Adjustment of the biaxial strain in the (110) plane to reach a chosen minimum direct gap for KNaTa2O6 (P4/mmm)

At what biaxial strain in the (110) plane does the minimum direct gap of KNaTa2O6 (P4/mmm) reach 2.69 eV, to within 0.01 eV? This is answered with a series of rSCAN calculations in VASP 6.6.1. All structures were first relaxed with PBE and then used unchanged in the calculations. No intermediate settings are available, as runs are limited to -2.4, -1.2, 0, +1.2 and +2.4 %.

A first calculation at 0 % returns 2.75 eV. Since the value is too high and one run gives no sense of direction, +2.4 % is tried next. The result is 2.64 eV. The last two runs, joined by a straight line, point to about +1.3 %. Running at the nearest available setting, +1.2 %, gives 2.69 eV. This meets the target of 2.69 eV within the tolerance, which concludes the search.